One at a time, 10 crystals that contain germanium are calculated with PET-OMAD-S in UPET until one has a minimum optical phonon frequency of 101 cm⁻¹, within 3 cm⁻¹. Known values of bulk modulus from earlier calculations:

```
candidate    structure  bulk modulus (GPa)
Mg2TiGeSe6          R3                  61
GeSiC2           P-4m2                 195
Mo4SiGe7            Pm                 170
Si5Ge4Sn3         P3m1                  63
Si3Ge7C2            Cm                  92
Ge3C            Pmn2_1                 100
GeSeS       I2_12_12_1                  19
Ta2NbGe6          C222                 155
Ge11Pb3            R3m                  50
BaGe2        CdI2 type                  45
```

The choice is guided by earlier results for crystals that contain germanium: where the bulk modulus is higher, the minimum optical phonon frequency is mostly higher as well. For GeSeS, the first candidate, the minimum optical phonon frequency is 47 cm⁻¹. The value is too low, so Si5Ge4Sn3 is tried next for its higher bulk modulus of 63 GPa. It gives 26 cm⁻¹. The result for Si5Ge4Sn3 moved away from the target, against the rule of thumb, so the bulk modulus is not all that counts. The search goes on. With the result too low, Si3Ge7C2 is chosen next for its higher bulk modulus of 92 GPa. It gives 58 cm⁻¹. That is too low, so a crystal with a higher bulk modulus comes next: Ge3C, with 100 GPa. It gives 67 cm⁻¹. The value is too low, so Ta2NbGe6 is tried next for its higher bulk modulus of 155 GPa. It gives 102 cm⁻¹. This is the crystal that was looked for, and the search ends.